Search for the share of Al replaced by In that gives AlCuO2 (R-3m) a target linear thermal expansion coefficient at 300 K

At which share of Al replaced by In does AlCuO2 (R-3m) have a linear thermal expansion coefficient at 300 K of 4.65 ×10⁻⁶/K? A deviation of up to 0.10 ×10⁻⁶/K is accepted. The search uses PBEsol calculations run in VASP 6.6.1. Runs are possible only at the following settings: 0, 33.3, 66.7 and 100 %.

The first run is made at 33.3 %. It gives 5.59 ×10⁻⁶/K. This value is too high. One run does not show which way to go. A second run is therefore made at 0 %. It gives 6.35 ×10⁻⁶/K. By a straight line through the last two points, the target lies near 74 %. 66.7 % is the nearest setting available. It yields 4.65 ×10⁻⁶/K. The condition is fulfilled. No further runs are needed.